# Finding a crystal with a chosen electron affinity among films with (001) faces that contain oxygen

Here we search among 12 films with (001) faces that contain oxygen for an electron affinity of 4.70 eV. A result within 0.09 eV counts as a match. We calculate the candidates one after another with r2SCAN+rVV10 in VASP. The atomic positions and cell shapes come from an earlier relaxation with r2SCAN.

The table below lists the band gap of each candidate, known from earlier calculations.

| candidate | crystal structure | film | band gap (eV) |
|---|---|---|---|
| HfMoN2O2(001) | C2/m | 13.0 Å | 1.5 |
| CaMoO4(001) | I4_1/a | 8.5 Å | 3.8 |
| NaReO4(001) | I4_1/a | 11.5 Å | 3.8 |
| SnO2(001) | Fd-3m | 8.9 Å | 1.6 |
| TiGeO4(001) | P2_1/c | 9.8 Å | 2.4 |
| MoO2(001) | Fd-3m | 8.1 Å | 0.2 |
| SiO2(001) | rutile | 4.0 Å | 2.8 |
| ScNbO4(001) | P2/c | 10.1 Å | 3.5 |
| MgHf2O5(001) | Cmcm | 5.2 Å | 3.8 |
| CsReO4(001) | I4_1/amd | 14.7 Å | 4.5 |
| MgSiO3(001) | C2/c | 9.8 Å | 3.7 |
| TiO2(001) | rutile | 7.4 Å | 1.9 |

Earlier results for films with (001) faces that contain oxygen show that those with a larger band gap mostly have a smaller electron affinity. We can use this to guide our choice among the candidates.

We begin the search with CsReO4(001). The result is 3.19 eV. Too low. So the next pick has a smaller band gap. SiO2(001), with 2.8 eV, gives 4.51 eV. A straight line through the last two results puts the target at a band gap of about 2.6 eV. Of the candidates left, TiGeO4(001) comes nearest, with 2.4 eV, and it gives 4.73 eV. Because this result is within the tolerance, this crystal is the one we were looking for.